## Adjustment of the biaxial strain in the (001) plane to reach a chosen phonon-limited hole mobility at 300 K for ZnS (zinc blende)

This workflow searches for the biaxial strain in the (001) plane that brings the phonon-limited hole mobility at 300 K of ZnS (zinc blende) to 70.1 cm²/(V s) (tolerance 1.0 cm²/(V s)). Each run is a PBEsol calculation in Quantum ESPRESSO. The mobility also draws on other calculations: HSE06 bands from VASP, and GGA electron–phonon couplings from Quantum ESPRESSO. No intermediate settings are available, as runs are limited to 0, +0.8, +1.6 and +2.4 %.

At 0 %, the initial run yields 48.2 cm²/(V s). With the first run at the limit of the range giving too low a value, the remaining settings all lie on one side of it. Of these, +0.8 % is taken next. The result is 52.1 cm²/(V s). The change was in the right direction but too small, so we go further, to +1.6 %, which yields 62.1 cm²/(V s). A straight line through the last two runs reaches the target at about +2.24 %. The nearest available setting is +2.4 %, which gives 70.0 cm²/(V s). The run at +2.4 % gives 70.0 cm²/(V s), which is close enough to 70.1 cm²/(V s). In total, four runs were needed.